We wish to know the biaxial strain in the (001) plane at which the volume per atom of SrZrO3 (Pnma) comes to 13.84 Å³, give or take 0.02 Å³. Calculations with PBEsol, carried out in Quantum ESPRESSO, will settle the question. The calculations can be carried out only at the following settings: 0, +0.75, +1.5 and +2.25 %.

The opening run is made at 0 %, and it returns 13.67 Å³.

Our value is too low at this stage. Since stretching a crystal usually gives it more volume, the next setting to try is +1.5 %, and it gives 13.91 Å³.

The straight line through the last pair of points crosses the target at about +1.06 %, so the next run is at +0.75 %, the nearest setting. It yields 13.79 Å³.

No available setting meets the tolerance. The target, 13.84 Å³, falls between the results at the neighbouring settings +0.75 % and +1.5 %, and the nearer of them is +0.75 %, giving 13.79 Å³. Interpolating linearly between the two, we would reach the target at roughly +1.06 %.

For reference, the following table gathers every run made in this exercise, in the order performed.

```
strain (%)  volume per atom (Å³)
0                          13.67
1.5                        13.91
0.75                       13.79
```